I ask at which strain along [0001] under uniaxial stress the density of HfMn6Sn6 (P6/mmm) reaches 9.44 g/cm³, within 0.01 g/cm³, and answer this with PBEsol calculations in VASP. The settings available to me were -1.5, -0.75, 0, +0.75 and +1.5 %, and I have no results in between.

At 0 %, the first calculation yields 9.40 g/cm³.

At this point my result was too low. It is known that stretching a crystal usually lowers its density, so the next setting I chose was −0.75 %, and it yielded 9.44 g/cm³.

The result agrees with 9.44 g/cm³ within the tolerance, which concluded the search. In total I made two runs.